Among 9 crystals that contain tin, we look for one whose band gap equals 1.4 eV, within 0.1 eV, calculating one candidate after another with PBE in PySCF. All calculations use structures relaxed beforehand with PBEsol.

The mean atomic mass of each candidate is already known and appears in the table below.

| candidate | structure | mean atomic mass (u) |
|---|---|---|
| SiGeSn2O8 | Pm | 38.84 |
| SrCaTiSnO6 | Pmmm | 39.03 |
| GdSn3 | Cu3Au type | 128.34 |
| SnS2 | I-42d | 60.94 |
| GeSn2Pb5 | P3m1 | 168.26 |
| Sn2SeS | P2_1/c | 87.11 |
| SnPbO3 | cubic perovskite | 74.78 |
| Sr2HfSnO6 | P4/mcc | 56.84 |
| GeSnC | P3m1 | 67.78 |

The choice follows a trend in earlier results for crystals that contain tin: where the mean atomic mass is higher, the band gap is mostly smaller. For the first candidate, SnPbO3, the calculation yields a band gap of 1.2 eV. This is too low, so the next candidate has a lower mean atomic mass: GeSnC, at 67.78 u. It gives 0.0 eV. The result for GeSnC moves away from the target, against the rule of thumb, so the mean atomic mass does not decide the outcome alone. The search continues. To bring the result up toward the target, we choose a lower mean atomic mass: SiGeSn2O8 with 38.84 u, giving 1.4 eV. This crystal matches the target of 1.4 eV, so no further candidate is needed.